Calculations with PBE in CP2K 2026.2 determine the pressure at which the density of LuYAl2O6 (P4/mmm) comes to 6.792 g/cm³, within 0.020 g/cm³. Settings other than 0, 4, 8 and 16 GPa are not available.

Starting at 4 GPa gives 6.926 g/cm³.

With the value too high and given that pressure raises the density, the next run uses 0 GPa. It gives 6.796 g/cm³. The result is within the tolerance, so the search stops here, after two runs.